**Which pressure brings AlGa6SbAs6 (Cm) to the wanted volume per atom**

Here is how I looked for the pressure that brings the volume per atom of AlGa6SbAs6 (Cm) to 22.93 Å³, within 0.07 Å³. All runs used PET-MAD-S 1.6 in UPET. Only 0, 1, 2 and 4 GPa are available as settings for these runs.

Starting at 0 GPa, the calculation gave 23.68 Å³. With the current value too high, and given that pressure lowers the volume per atom, the sensible next step was 1 GPa. It produced 23.31 Å³.

A linear estimate from the last two runs gives about 2.0 GPa. Running at 2 GPa, the nearest setting available, gave 22.97 Å³. This lands close enough to the target of 22.93 Å³, and the search ended after three runs.